For Al6AsP5 (P3m1), the aim is to find the biaxial strain in the (0001) plane at which the band gap comes to 1.144 eV within 0.020 eV. Calculations with AM05, carried out in ABINIT, settle the matter. The geometries on which these values rest were obtained earlier by relaxation with PBEsol. Only the settings -1, 0, +1 and +2 % are open to calculation, which means that the value in question has to be located within this fixed set.

The first run, at 0 %, gives 1.217 eV. Being too high, this calls for a change of setting, but its direction cannot be told from one run. A second run at +2 % gives 1.357 eV. A straight line through the last two runs reaches the target at about -1.0 %. The nearest available setting is -1 %, which gives 1.105 eV. Between -1 % and 0 % there is no further setting to try, and neither of them brings the result within the tolerance of the target. The closest approach is that of -1 %, which gives 1.105 eV. If the result varied linearly between the two, it would reach 1.144 eV at about -0.7 %.